Which of 9 crystals of space group P3m1 that contain sulfur has a band gap of 1.36 eV, within 0.03 eV? We calculated the band gap for one candidate at a time with LDA in GPAW 26.7.0. Before the calculations, the structures were relaxed using PBEsol. The candidates with their known mean atomic mass:

```
candidate   mean atomic mass (u)
Hg2TeS                    140.21
ZnPbSeS                    95.90
Cd2HgTeS2                 102.86
MgCd2S3                    57.55
ZnHg3Se2S2                111.15
Cd2TeS                     96.12
Hg2Pb2SeS3                123.84
MgCdTeS                    74.09
Zn2TeS                     72.60
```

The choice is guided by earlier results for crystals of space group P3m1 that contain sulfur: in these, a higher mean atomic mass usually comes with a smaller band gap.

1. For ZnPbSeS, the first candidate, the band gap is 0.64 eV.
2. Since the value falls short, we chose MgCd2S3, with a lower mean atomic mass of 57.55 u, and obtained 1.35 eV.

This meets the target of 1.36 eV, so it is the crystal in question.